Search among crystals of space group Imm2 for a crystal with the wanted volume per atom

Aim: find among 13 crystals of space group Imm2 one whose volume per atom is 25.670 Å³, within 0.800 Å³. Candidates are run one by one with PBEsol in VASP 6.6.1.

Below, for each candidate, is its mean atomic mass, which is known beforehand.

| candidate | mean atomic mass (u) |
|---|---|
| PtRu3 | 125 |
| Ga3In2Sb5 | 105 |
| MgCd2SeS2 | 65 |
| Cd2PbS3 | 88 |
| CdHg4S5 | 108 |
| Cd2HgTe2Se | 127 |
| Mg4Cr4P4BrCl3 | 38 |
| Si4SnC5 | 29 |
| Al3Ga2Sb5 | 83 |
| CsRbAl2As2O7 | 41 |
| Hf2TiNb4N7 | 62 |
| Al4In4Bi4As3P | 104 |
| TaNb5N6 | 61 |

Previous results suggest that, for crystals of space group Imm2, the volume per atom is mostly larger where the mean atomic mass is higher. Candidates are picked with this in mind. Starting with Al4In4Bi4As3P: 29.391 Å³. Above target, hence a candidate with a lower mean atomic mass: Cd2PbS3, with 88 u, giving 27.726 Å³. On a straight line through the last two results, the target would lie at a mean atomic mass of roughly 68 u. Among the remaining candidates MgCd2SeS2 comes closest, with 65 u. It gives 25.131 Å³. That is the one. Three runs in all.